## Searching among crystals that contain copper for a given elastic constant C33

Which of 12 crystals that contain copper has an elastic constant C33 of 47.45 GPa, to within 10.00 GPa? We calculate the elastic constant C33 with PBEsol in the unnamed plane-wave code, one candidate at a time. Below is the volume per atom of each candidate, taken from earlier calculations.

| candidate | structure | volume per atom (Å³) |
|---|---|---|
| TiCuW | P4/nmm | 14.3 |
| AlCu6Rh | P-6m2 | 12.0 |
| CuRu3 | P-6m2 | 13.0 |
| BaAl3Cu | I4mm | 21.3 |
| YCuTe2 | I-42d | 31.9 |
| ScCuTe2 | I-42d | 29.4 |
| Al4CuRh | I422 | 14.9 |
| CuIr | WC type | 13.0 |
| Al2CuAsS2 | I-4m2 | 19.6 |
| Cu2Si | P-62m | 11.9 |
| CuAgIrRu | P3m1 | 14.0 |
| NiCu2Ag | P4mm | 12.4 |

Earlier results for crystals that contain copper show that those with a larger volume per atom mostly have a lower elastic constant C33. We use this to guide the choice. The first candidate is Al2CuAsS2, and its elastic constant C33 comes out as 112.10 GPa. Since we are above the target, we choose a crystal with a larger volume per atom. BaAl3Cu, at 21.3 Å³, gives 86.38 GPa. Too high, then, and so the next candidate should have a larger volume per atom. We take ScCuTe2 (29.4 Å³) and find 56.20 GPa. This value is within the tolerance, so this crystal is the one we wanted.